**A target formation energy among crystals of four elements**

Suppose we want a crystal with a formation energy of -1.45 eV/atom, give or take 0.10 eV/atom, among 12 crystals of four elements. We calculate the formation energy of the candidates one by one with PBE, using GPAW.

The table below lists the mean nearest-neighbour distance for each candidate, taken from earlier calculations.

```
candidate    structure  mean nearest-neighbour distance (Å)
K2Pb2CS           P3m1                                 2.77
Ti3TaSi2Ge2       Pmmm                                 2.62
GaInTeSe      P4_2/mcm                                 2.76
CaTi2PbO6       P4/mmm                                 2.12
Ag2GePbS4         C2/m                                 2.68
Ba2NbInO6       P4/mmm                                 2.20
TaNbAsP           Pmm2                                 2.56
Ta2NbSi2C5        Imm2                                 2.09
ZrTa2Co8Ir          Cm                                 2.57
BaCaTi2O6       P4/mmm                                 2.14
Sc2GeTe2S2        Imm2                                 2.59
Cs2CdHgF6        Fm-3m                                 2.47
```

To choose among the candidates, we relied on a trend seen in earlier results for crystals of four elements: a larger mean nearest-neighbour distance mostly goes with a higher formation energy.

The first candidate is ZrTa2Co8Ir, and its formation energy comes out as -0.26 eV/atom. This is too high, so we next take a crystal with a smaller mean nearest-neighbour distance: Ba2NbInO6, whose mean nearest-neighbour distance is 2.20 Å. It gives -2.53 eV/atom. A straight line through the last two results puts the target at a mean nearest-neighbour distance of about 2.38 Å. Of the candidates left, Cs2CdHgF6 comes nearest, with 2.47 Å, and it gives -2.22 eV/atom. Since we are below the target, we look for a larger mean nearest-neighbour distance. For TaNbAsP it is 2.56 Å, and the result is -0.80 eV/atom. In all, four runs were made. Read together with the rule behind the search, their results put the mean nearest-neighbour distance of the wanted crystal between 2.47 Å and 2.56 Å. No remaining candidate has a mean nearest-neighbour distance in that range, so the search ends without a result. The closest was TaNbAsP, at -0.80 eV/atom.